The minimum direct gap of GaInSe2 (R3m) is to be brought to 0.70 eV, within 0.04 eV, by choosing the biaxial strain in the (0001) plane. r2SCAN+D3(BJ) calculations in GPAW are used. The calculations used structures relaxed beforehand with PBE+D3(BJ). Runs can be made at -1, 0, +1 and +2 % only.

At 0 %, the first result is 0.78 eV.

This exceeds the target. A second run is needed to find the direction. At -1 %, the value is 1.00 eV.

The step went the wrong way. At +1 %, on the other side, the value is 0.56 eV.

The search found no setting within the tolerance. The target of 0.70 eV falls between the results for 0 % and +1 %. No setting lies between these two. The best result is that for 0 %, 0.78 eV. A linear estimate puts the target at about +0.4 %.